PET-MAD-S 1.6 calculations in UPET are run one candidate at a time to find which of 14 crystals of three elements has an elastic constant C33 of 377.3 GPa, within 20.0 GPa. Values of the volume per atom from earlier calculations are collected below for all candidates.

| candidate | structure | volume per atom (Å³) |
|---|---|---|
| Ga3AlAs4 | P-4m2 | 22.9 |
| Zr2RuN | P6_3/mmc | 15.2 |
| Li7Ag2N3 | R-3m | 11.6 |
| Cs2NaBr3 | P-3m1 | 39.7 |
| Li4AgBr5 | R-3m | 21.3 |
| In6AsP5 | P3m1 | 26.1 |
| Ta2NbN3 | P-6 | 11.5 |
| Si14GeC | P-42m | 18.8 |
| Hf4CN2 | I-4m2 | 13.5 |
| Hf4CN2 | I4/mmm | 13.5 |
| TaNb2Ru9 | P4/mmm | 14.6 |
| ZrWN2 | P-6 | 11.8 |
| Rb3BrCl2 | P-6m2 | 37.7 |
| Sr2HfSe4 | I4/mmm | 29.3 |

For crystals of three elements, earlier results indicate that the elastic constant C33 is mostly lower where the volume per atom is larger, which informs the choice of candidate.

1. The search begins with Ta2NbN3, which gives 597.9 GPa.
2. Ga3AlAs4 follows, as its volume per atom of 22.9 Å³ is larger and the last result was too high. The result is 101.1 GPa.
3. Using a straight line through the last two results, the target volume per atom is about 16.6 Å³. Among the remaining candidates Zr2RuN is closest, at 15.2 Å³, and yields 367.6 GPa.

This matches the target of 377.3 GPa within the tolerance, and after three runs the crystal sought has been found.